Calculations with PBE in SIESTA 5.4.2 are used to find, among 16 crystals that contain molybdenum, a crystal whose minimum direct gap equals 1.36 eV to within 0.03 eV. Only one candidate is calculated at a time. The geometries were not relaxed in these calculations but had been optimized earlier with PBE+D3(BJ). The mean atomic mass of each candidate is already known and is listed in the following table.

```json
[
  {"candidate": "WMoSe2S2", "structure": "Cm", "mean atomic mass (u)": 84},
  {"candidate": "MoSeS", "structure": "P-3m1", "mean atomic mass (u)": 69},
  {"candidate": "W3MoS8", "structure": "Imm2", "mean atomic mass (u)": 75},
  {"candidate": "MoS2", "structure": "P6_3/mmc", "mean atomic mass (u)": 53},
  {"candidate": "W2Mo2Se5S3", "structure": "P3m1", "mean atomic mass (u)": 88},
  {"candidate": "WMoTe2Se2", "structure": "P-6m2", "mean atomic mass (u)": 115},
  {"candidate": "WMoS4", "structure": "P-6m2", "mean atomic mass (u)": 68},
  {"candidate": "W3MoSe8", "structure": "Pmm2", "mean atomic mass (u)": 107},
  {"candidate": "Mo2Se3S", "structure": "P-6m2", "mean atomic mass (u)": 77},
  {"candidate": "WMoS4", "structure": "C2/m", "mean atomic mass (u)": 68},
  {"candidate": "WMoSe2S2", "structure": "Pm", "mean atomic mass (u)": 84},
  {"candidate": "WMo3Se8", "structure": "Imm2", "mean atomic mass (u)": 92},
  {"candidate": "Mo4Se3S5", "structure": "Cm", "mean atomic mass (u)": 65},
  {"candidate": "W2MoSe2S4", "structure": "Cm", "mean atomic mass (u)": 83},
  {"candidate": "WMo3S8", "structure": "P-6m2", "mean atomic mass (u)": 61},
  {"candidate": "WMoSe2S2", "structure": "P-6m2", "mean atomic mass (u)": 84}
]
```

Candidates were chosen with reference to earlier results for crystals that contain molybdenum, which show that a higher mean atomic mass mostly goes with a smaller minimum direct gap.

Starting with WMoSe2S2 (P-6m2), a value of 1.25 eV is obtained. As the value falls short of the target, a candidate with a lower mean atomic mass is chosen, namely Mo2Se3S (77 u), which yields 0.97 eV. The rule of thumb is not followed by Mo2Se3S, whose result moved away from the target. Factors other than the mean atomic mass therefore play a role, and the search is continued. With the result below the target, MoS2 is selected next for its lower mean atomic mass of 53 u. This yields 1.72 eV. A straight line through the last two results places the target at a mean atomic mass of about 65 u. Of the remaining candidates, Mo4Se3S5 (65 u) comes closest and gives 1.37 eV. This crystal is thus the one sought, and no further candidates were calculated. In total, four runs were made.